**Selection by ionisation energy within films with (10-10) faces that contain oxygen**

Which of 9 films with (10-10) faces that contain oxygen has an ionisation energy of 4.99 eV, to within 0.06 eV? To answer this, candidates are calculated one after another with PBE, using GPAW. The table below records the mean nearest-neighbour distance of the candidates, taken from earlier calculations.

```json
[
  {"candidate": "AlAuO2(10-10)", "crystal structure": "P6_3/mmc", "film": "7.6 Å", "mean nearest-neighbour distance (Å)": 1.9594},
  {"candidate": "Zn3NiO4(10-10)", "crystal structure": "–", "film": "11 Å, Ni at the surface", "mean nearest-neighbour distance (Å)": 1.9389},
  {"candidate": "ZnO(10-10)", "crystal structure": "–", "film": "11 Å, Zn at the surface", "mean nearest-neighbour distance (Å)": 1.9436},
  {"candidate": "K2Si2Pb2O7(10-10)", "crystal structure": "P-3", "film": "9.9 Å", "mean nearest-neighbour distance (Å)": 1.9040},
  {"candidate": "HfSiO4(10-10)", "crystal structure": "P6_3mc", "film": "5.1 Å", "mean nearest-neighbour distance (Å)": 1.7096},
  {"candidate": "Zn3Se2O(10-10)", "crystal structure": "–", "film": "10 Å, O at the surface", "mean nearest-neighbour distance (Å)": 2.2210},
  {"candidate": "KAlMo2O8(10-10)", "crystal structure": "P-3m1", "film": "4.9 Å", "mean nearest-neighbour distance (Å)": 1.8038},
  {"candidate": "MgZn3O4(10-10)", "crystal structure": "–", "film": "11 Å, Mg at the surface", "mean nearest-neighbour distance (Å)": 1.9486},
  {"candidate": "ScAl3O6(10-10)", "crystal structure": "P-3m1", "film": "10.9 Å", "mean nearest-neighbour distance (Å)": 1.8794}
]
```

Earlier results for films with (10-10) faces that contain oxygen show that those with a larger mean nearest-neighbour distance mostly have a lower ionisation energy, and this guides the choice of candidates. The search started from Zn3NiO4(10-10), for which the calculated ionisation energy is 5.45 eV. Because the result is too high, a candidate with a larger mean nearest-neighbour distance followed, namely MgZn3O4(10-10) with 1.9486 Å. The calculated value is 5.13 eV. The last result is too high, so a crystal with a larger mean nearest-neighbour distance was taken next: AlAuO2(10-10), with a mean nearest-neighbour distance of 1.9594 Å. It gave 4.82 eV. The search is complete, and it has not produced a match. Taking the results to date and the guiding rule into account, the mean nearest-neighbour distance of the wanted crystal should be between 1.9486 Å and 1.9594 Å. The untried candidates do not include any with a value in that interval. The closest result obtained was 5.13 eV, for MgZn3O4(10-10).